Determination of the pressure at which In2Se2S (P3m1) attains a prescribed lattice parameter c

For In2Se2S (P3m1), the pressure is sought at which the lattice parameter c amounts to 8.895 Å, with a tolerance of 0.040 Å. Calculations with MACE-MPA-0+D3(BJ) in MACE 0.3.16 serve to find it. The settings open to calculation are restricted to 0, 1.5, 3 and 6 GPa.

The first run, at 0 GPa, gives 9.384 Å. Because the current result is too high and pressure usually shortens the lattice parameters, the search proceeds to 3 GPa. The value found there is 8.794 Å. As the target lies between the results for 0 GPa and 3 GPa, the setting 1.5 GPa is taken in between, where 8.895 Å is obtained. This value lies within the tolerance of the target, so the search is concluded after three runs.

The runs described above are listed in the table below in the order in which they were carried out.

```
pressure (GPa)	c (Å)
0	9.384
3	8.794
1.5	8.895
```